Below, the biaxial strain in the (0001) plane is varied for SiO2 (P3_121) until its minimum direct gap lies within 0.01 eV of 5.93 eV. The calculations were done in VASP with PBE. Keep in mind that runs exist for -0.75, 0, +0.75 and +1.5 % only.

At 0 %, the first run gives 5.97 eV.
That is too high, and one run alone does not show which way to go, so a second run is made at +1.5 %. It gives 5.91 eV.
A straight line through the two latest points meets the target at roughly +1.00 %, so the next run is at the nearest available setting, +0.75 %. It yields 5.94 eV.
With 5.94 eV at +0.75 %, the target of 5.93 eV is met, after three runs.